The target is a strain normal to the plane of 0.622 % for Sr2ZnN2 (I4/mmm), with a tolerance of 0.100 %, and the setting to be varied is the biaxial strain in the (100) plane. The calculations are done with PBEsol in VASP. For this question, the available settings are -2, -1, +1 and +2 %. Runs at any setting in between cannot be made.

The initial run is made at +1 % and gives -0.559 %. A crystal that is stretched in a plane usually gets thinner across it, as is known from physics. With the current value too low, this fixes the side on which the next setting lies, and -1 % was therefore run. Its result was 0.597 %. This is within the tolerance, and the search ends here after two runs.